For In4SbAsP2 (Pm), we look for the share of In replaced by Al that brings the Young's modulus to 87.89 GPa, within 1.00 GPa. Each setting is calculated with PET-OMat-S+D3(BJ), using UPET. Possible runs are restricted to the settings 0, 25, 50, 75 and 100 %.

The first run, at 25 %, gives 67.22 GPa. This is too low, and one run does not show which way to go, so a second run is made at 75 %. It gives 87.81 GPa. This is within the tolerance, so the search stops here.